**Screening crystals of space group Cm for a target formation energy**

Runs with PBE+D3(BJ) in VASP are made on 10 crystals of space group Cm, one candidate at a time, to find one with a formation energy of -0.3087 eV/atom to within 0.0300 eV/atom.

From earlier work, the volume per atom of each candidate is as follows.

| candidate | volume per atom (Å³) |
|---|---|
| Sb4Se3S3 | 25.0 |
| NbWSn2S8 | 20.5 |
| Al2In4Se3S3 | 23.5 |
| InSbTeSe2 | 27.2 |
| Cd2SbPTe6 | 29.4 |
| ReMo3Se2S6 | 17.8 |
| ZnFeAsCl | 22.2 |
| MoSeS | 18.5 |
| TiMoS4 | 17.3 |
| WMoTe4 | 24.4 |

Earlier results for crystals of space group Cm show that those with a larger volume per atom mostly have a higher formation energy, which guides the choice here. We begin with MoSeS. Its formation energy is calculated as -0.8421 eV/atom. As the result is below the target, the next candidate should have a larger volume per atom. Sb4Se3S3, at 25.0 Å³, comes out at -0.3011 eV/atom. This crystal is the one sought, and the search ends.